The pressure at which the isotopically pure lattice thermal conductivity at 300 K of BP (zinc blende) comes to 591.74 W/(m K), within 10.00 W/(m K), is sought. Calculations were performed with PET-MAD-S 1.6 in UPET 0.3.1. No settings other than 0, 3, 6 and 12 GPa were considered in the calculations.

First, a run at 0 GPa is performed, giving 498.85 W/(m K). The extreme setting used first gave too low a value. Consequently, only the settings on one side were left to be tried, and the run with 6 GPa followed, yielding 596.41 W/(m K). This value lies within the tolerance, so the search was concluded after two runs. From an interpolation between the runs, exactly 591.74 W/(m K) is expected at about 5.71 GPa.